Using VASP with PBEsol0, I went through 11 crystals of two elements one at a time to find one with a minimum direct gap of 5.0 eV, within 0.2 eV. All structures come from an earlier relaxation with PBE.

Known mean atomic mass for all candidates:

```
candidate,structure,mean atomic mass (u)
BN,wurtzite,12.41
MgTe2,Pa-3,93.17
ZrO2,fluorite,41.07
SnO2,rutile,50.24
HfO2,fluorite,70.16
AlP,zinc blende,28.98
BeTe2,Pa-3,88.07
InAs,zinc blende,94.87
TiO2,I4_1/amd,26.62
Si7Ge,P-43m,33.65
CaTe2,Pa-3,98.43
```

Among crystals of two elements, a higher mean atomic mass has mostly gone with a smaller minimum direct gap in earlier results, so the search uses that as a guide.

Si7Ge goes first and comes out at 1.5 eV. The result is below the target, so the next candidate should have a lower mean atomic mass. BN has 12.41 u and comes out at 10.6 eV. A linear estimate from the two most recent results suggests a mean atomic mass of approximately 25.48 u. The nearest remaining candidate is TiO2 (I4_1/amd), with 26.62 u, which yields 4.5 eV. Nothing found after three runs. The goal was 5.0 eV, and the results point to a mean atomic mass somewhere between 12.41 u and 26.62 u. No candidate left to try sits in that range. The nearest value came from TiO2 (I4_1/amd), with 4.5 eV.